This section shows how to search a set of 9 films that contain arsenic for an electron affinity of 3.79 eV, within 0.04 eV. The electron affinity of each candidate is calculated in turn with r2SCAN in GPAW 26.7.0. All structures had been relaxed beforehand, using LDA.

For each candidate, the band gap is known from earlier calculations and is shown below.

```
candidate        crystal structure    film  band gap (eV)
GaAs(110)                     Pa-3  12.2 Å           0.48
GaInBiAs(11-20)               P3m1   4.3 Å           1.62
Ga3AlAs4(010)                   Cm   9.9 Å           1.64
Al2BiAs(11-20)                 R3m   8.4 Å           0.94
GaInAsP(11-20)                 R3m   8.1 Å           1.46
BeGeAs2(11-20)                 R3m   7.6 Å           0.39
Ga3SbAsP(11-20)               P3m1   6.0 Å           0.36
GaAlAs2(010)                    Cm  11.9 Å           1.68
Ga3AsP2(100)                 I-4m2   7.7 Å           1.31
```

For films that contain arsenic, earlier results suggest a simple rule: where the band gap is larger, the electron affinity is mostly smaller. We let this rule guide the search.

For the first run we choose Al2BiAs(11-20), and obtain 3.99 eV.

The result exceeds the target. Following the rule of thumb, we move to a larger band gap and calculate Ga3AsP2(100), whose band gap is 1.31 eV. The result is 4.10 eV.

The result for Ga3AsP2(100) has moved away from the target, contrary to the rule of thumb. This shows that the band gap is not the only factor that matters. We are above the target, so we look for a larger band gap. The choice falls on GaAlAs2(010), with 1.68 eV, which gives 3.81 eV.

This crystal meets the target within the tolerance, which concludes the search.